For Li2AuAsTe4 (P-42m), the biaxial strain in the (110) plane is to be found at which the mean nearest-neighbour distance equals 2.6895 Å within 0.0005 Å. To this end, a series of calculations is performed in SevenNet with SevenNet-0. Runs were possible at -2.4, -1.6, -0.8 and 0 % only, and the discussion below is confined to these settings.

Beginning at 0 %, the first run returns 2.6970 Å. At -0.8 %, the calculation gives 2.6929 Å. This setting was selected because the preceding value was too high and because stretching a crystal usually moves its atoms apart.

A linear estimate based on the last two runs places the target near -1.46 %. The closest setting that can be used is -1.6 %, and there the result is 2.6895 Å. The result agrees with the target of 2.6895 Å to within the tolerance, so no further runs are required.

The entries below correspond to the runs just described and are given in the order of execution.

| strain (%) | mean nearest-neighbour distance (Å) |
|---|---|
| 0 | 2.6970 |
| -0.8 | 2.6929 |
| -1.6 | 2.6895 |